Finding the pressure that gives GeTe (R3m) a chosen density

The task is to find the pressure at which GeTe (R3m) has a density of 6.162 g/cm³, within 0.040 g/cm³. The calculations use SevenNet-l3i5 in SevenNet 0.13.0. Results can be obtained at 0, 1.5, 3 and 4.5 GPa only.

At 4.5 GPa, the first calculation gives 6.614 g/cm³.

So far the value is too high. It is known that pressure raises the density. This points to 1.5 GPa as the next setting. The result is 6.154 g/cm³.

This is within the tolerance of the target. The search ends with two runs in total.